Calculations with PBE+D3(BJ) in GPAW are used to determine the thickness of a film with (110) faces at which InN (zinc blende) has a minimum direct gap of 0.75 eV, within 0.06 eV. The calculations start from structures previously relaxed with PBE. Because the runs were restricted to 3.6, 7.1, 10.7 and 14.3 Å, intermediate settings are not considered here.

The search begins at 10.7 Å, where the result is 0.45 eV.

Because the value falls short of the target and one run gives no direction, the next calculation is made at 7.1 Å, with the result 0.73 eV. That value is acceptable, and the search is complete.